Aim: find which of 13 crystals that contain barium has a formation energy of -1.5611 eV/atom, within 0.1000 eV/atom. The formation energy is calculated with PBE in VASP 6.6.1, one candidate at a time. The candidates and their volume per atom, as known from earlier calculations, are as follows.

```
candidate              volume per atom (Å³)
BaReBi2 (I-4m2)                       30.83
Ba2SrHf2TiO9 (Cmmm)                   13.95
BaTiSb2 (I4/mmm)                      31.28
BaFe9As2P3 (P6_3/mmc)                 13.96
BaSr2VAs3 (Cmce)                      30.52
BaSc2SnO6 (R32)                       13.94
BaMn2O3 (Cmmm)                        15.96
Ba2ScNbO6 (P4/mmm)                    14.42
Ba2TlCuO5 (P4/mmm)                    16.04
Ba7V6Al7 (P-3m1)                      27.57
BaMnCu9P4 (C2/m)                      14.70
BaSrZr2O6 (Cmmm)                      14.80
BaYAs (I4/mmm)                        29.19
```

Earlier results for crystals that contain barium show a trend. Those with a larger volume per atom mostly have a higher formation energy. This guides the choice of candidates.

Run 1 is for BaSc2SnO6. It gives -2.6401 eV/atom. This is too low. The next choice is Ba2TlCuO5, whose volume per atom is larger, at 16.04 Å³. It gives -1.4934 eV/atom. The result is within the tolerance. This crystal is the answer. The search took two runs.